Target lattice thermal conductivity at 300 K of ZrO2 (P4_2/nmc) and the corresponding strain along [110] under uniaxial stress

The question is at which strain along [110] under uniaxial stress the lattice thermal conductivity at 300 K of ZrO2 (P4_2/nmc) comes to 4.40 W/(m K), within 0.09 W/(m K). It was answered by calculations with PBEsol using Quantum ESPRESSO. No settings other than 0, +1, +2 and +3 % can be used in the calculations.

The first run, at 0 %, gave 5.48 W/(m K).

Since the first run, at the outermost setting, gave too high a value, only one direction was left open. Accordingly, +1 % was examined next, and 4.98 W/(m K) was obtained.

By a linear estimate, the target is reached at about +2.2 %. The run at the nearest setting, +2 %, yielded 4.36 W/(m K).

The target of 4.40 W/(m K) was thus met within the tolerance, and no further runs were made.